### Finding a crystal with a chosen maximum atomic spin moment among crystals that contain palladium

Using PBEsol in Quantum ESPRESSO, we work through 9 crystals that contain palladium, one at a time, in search of a maximum atomic spin moment of 0.8 μB within 0.1 μB.

The table below collects the density of states near the Fermi level of every candidate from earlier calculations.

| candidate | DOS within 0.2 eV of the Fermi level (states/eV per atom) |
|---|---|
| Co2PdPt (C2/m) | 1.0 |
| Ni5Pd3 (P2/m) | 1.6 |
| CoPdPt (Imm2) | 0.9 |
| Ni2Pd (C2/c) | 1.6 |
| CoNi2Pd (P3m1) | 1.4 |
| Fe3PdPt3 (R3) | 0.9 |
| MnCoCu3Pd3 (P-4m2) | 1.1 |
| MnPd3 (Cu3Au type) | 1.0 |
| CoPd (Pmmn) | 1.1 |

For crystals that contain palladium, earlier results link a higher density of states near the Fermi level to a mostly smaller maximum atomic spin moment, and the search relies on this link. We calculate CoPdPt first and obtain 2.1 μB. This is too high, so we turn to a crystal with a higher density of states near the Fermi level: MnCoCu3Pd3, with 1.1 states/eV per atom, which gives 3.7 μB. Contrary to the rule of thumb, MnCoCu3Pd3 takes the result further from the target, which shows that the density of states near the Fermi level is not all that counts. To bring the result down, we take a crystal with a higher density of states near the Fermi level, namely Ni5Pd3 at 1.6 states/eV per atom. Its result is 0.8 μB. This crystal is the one the search looks for, so it ends here.